## Finding the right biaxial strain in the (001) plane for a chosen density in MnFe2Ni7Pd2 (P4mm)

At which biaxial strain in the (001) plane does the density of MnFe2Ni7Pd2 (P4mm) reach 9.09 g/cm³, within 0.01 g/cm³? Calculations with PET-OMat-S in UPET can answer this. Runs were possible at a fixed set of settings only. These were -1, 0, +1 and +2 %.

The first run is at +2 %. It gives 8.99 g/cm³. The current value is too low. Here the physics helps, since stretching a crystal usually lowers its density. The next setting is therefore 0 %. It gives 9.13 g/cm³. A straight line through the last two runs hits the target at about +0.6 %. The nearest available setting is +1 %. It gives 9.06 g/cm³. No setting hits the target. 0 % and +1 % sit next to each other, and their results bracket 9.09 g/cm³. Both miss by more than the tolerance allows. +1 % comes closest, at 9.06 g/cm³. Drawing a straight line between them puts the target near +0.6 %.